Worked exercise: using r2SCAN in VASP, determine the biaxial strain in the (10-10) plane for which the volume per atom of AlN (wurtzite) equals 10.22 Å³ to within 0.03 Å³. The settings at which a run can be made are -3.6, -2.4, -1.2 and 0 %, and none besides.

A first calculation at 0 % yields 10.38 Å³.

Our value is too high at this stage. Since stretching a crystal usually gives it more volume, the next setting to try is -1.2 %, and it gives 10.21 Å³.

The value is now close enough to 10.22 Å³, and no further runs are needed.